Problem: which of 9 crystals of space group Ima2 has an effective electron mass of 0.332 mₑ within 0.010 mₑ? The effective electron mass is calculated one candidate at a time with PBEsol in the unnamed code.

Earlier calculations give the following values of band gap for the candidates.

| candidate | band gap (eV) |
|---|---|
| HfPbN2 | 2.1 |
| SiO2 | 5.7 |
| Sr2In2O5 | 1.0 |
| ZnCd3SeS3 | 0.9 |
| Ca2In2O5 | 1.0 |
| TiSiC2 | 1.1 |
| Lu2SO2 | 2.2 |
| GaBP2 | 0.5 |
| Ba2In2O5 | 1.0 |

Among crystals of space group Ima2, a larger band gap has in earlier results mostly gone with a larger effective electron mass. The choice of candidates follows this rule.

The first candidate is SiO2, with an effective electron mass of 0.606 mₑ. Since the value lies above the target, Lu2SO2 is chosen for its smaller band gap of 2.2 eV. It yields 0.450 mₑ. The value is above the target, which calls for a smaller band gap. TiSiC2, at 1.1 eV, gives 0.843 mₑ. The result for TiSiC2 does not follow the rule of thumb and moves away from the target. The band gap alone does not govern the outcome. The search continues. Since the value lies above the target, GaBP2 is chosen for its smaller band gap of 0.5 eV. It yields 0.336 mₑ. The target of 0.332 mₑ is met by GaBP2, at 0.336 mₑ, after four runs.